Which share of La replaced by Y gives LaN (rock salt) the wanted lattice parameter a

At which share of La replaced by Y does the lattice parameter a of LaN (rock salt) reach 4.94 Å, within 0.02 Å? We answer this with PET-OMat-S calculations in UPET. Our setup supports runs at 0, 25, 50, 75 and 100 % only.

Starting at 25 %, the calculation gives 5.22 Å.

To find the direction after a result above the target, we run at 50 % and obtain 5.12 Å.

A straight line through the two latest results meets the target near 95 %, so the next run uses 100 % and returns 4.90 Å.

The target lies between the results at 50 % and 100 %, so the next run uses 75 %, between the two. It gives 5.02 Å.

Between 75 % and 100 % there is no further setting, and the target of 4.94 Å sits between their results. Neither is within the tolerance. The search reports 100 % as the closest, at 4.90 Å, and estimates by a straight line that the target lies near 92 %.